This report tracks a search among 14 crystals of three elements for a maximum zone-centre phonon frequency without LO shift of 162.9 cm⁻¹ within 20.0 cm⁻¹, using r2SCAN in the unnamed code, one candidate per run. The table lists the volume per atom of each candidate as obtained in earlier calculations.

| candidate | structure | volume per atom (Å³) |
|---|---|---|
| Ga6Sb5P | Pmm2 | 27.233 |
| La3YN | Pm-3m | 28.783 |
| SiGe4Sn3 | P3m1 | 26.898 |
| CuAg2Sn | I-4m2 | 17.333 |
| NbInO4 | P2/c | 12.095 |
| Sc2InCo | P4/mmm | 19.080 |
| Ti3WO8 | Immm | 10.682 |
| InAuTe2 | I-42d | 33.362 |
| SrCa2O3 | Immm | 15.806 |
| InAgS2 | I-42d | 24.622 |
| NbNiMo2 | Heusler | 14.959 |
| Ga3InAs4 | P-43m | 24.126 |
| Sc3AgN | Pm-3m | 17.274 |
| In5AsP4 | I-4 | 26.278 |

The choice is guided by earlier results for crystals of three elements: there, a larger volume per atom mostly means a lower maximum zone-centre phonon frequency without LO shift. Ti3WO8 comes first and gives 689.0 cm⁻¹. Above target. The next candidate, La3YN, has a larger volume per atom of 28.783 Å³ and gives 201.7 cm⁻¹. This is too high, so next is a crystal with a larger volume per atom: InAuTe2, with 33.362 Å³. It gives 164.3 cm⁻¹. This crystal fits the target within tolerance, so the search stops here.